The target is a mean nearest-neighbour distance of 2.1753 Å for NaCrP2S7 (C2), with an accepted deviation of 0.0006 Å. The required biaxial strain in the (001) plane is found from a series of PBE calculations in VASP. No setting other than -1.2, 0, +1.2 and +2.4 % can be used in a run.

At 0 %, a value of 2.1716 Å is obtained in the first run. So far the result is too low. It is known that stretching a crystal usually moves its atoms apart. The search is therefore moved to +1.2 %, and 2.1754 Å is obtained. The search therefore ends, the target of 2.1753 Å having been reached within the tolerance after two runs.